Searching crystals of space group I4/mmm for a target elastic constant C33

The task is to find which of 11 crystals of space group I4/mmm has an elastic constant C33 of 160 GPa, within 20 GPa. The elastic constant C33 is calculated for one candidate at a time, with PET-OMAD-S in UPET. Each candidate already has a calculated volume per atom. The values are as follows.

```
candidate  volume per atom (Å³)
AgAuSn                     19.7
CaRh2Ge2                   17.5
ScCu2Si2                   14.3
TaNi2                      12.8
Ag3BrCl2                   21.1
VW4Si10                    13.2
ZrPd2                      16.7
SnPb4Te5                   33.0
Pb3SeS2                    26.6
CaPd2P2                    16.3
Hf2TiN3                    10.8
```

Among crystals of space group I4/mmm, a larger volume per atom mostly goes with a lower elastic constant C33. Earlier results show this. The choice of candidate follows from it.

First candidate: Pb3SeS2. The calculation gives 131 GPa. This lies below the target. The search moves to a smaller volume per atom. The candidate is Ag3BrCl2 (21.1 Å³), and it gives 80 GPa. With Ag3BrCl2, the result drifted away from the target. So the volume per atom is only a rough guide. The search goes on. Since the result is too low, CaRh2Ge2 is chosen for its smaller volume per atom (17.5 Å³). It gives 161 GPa. It matches the target of 160 GPa. The search stops after three runs.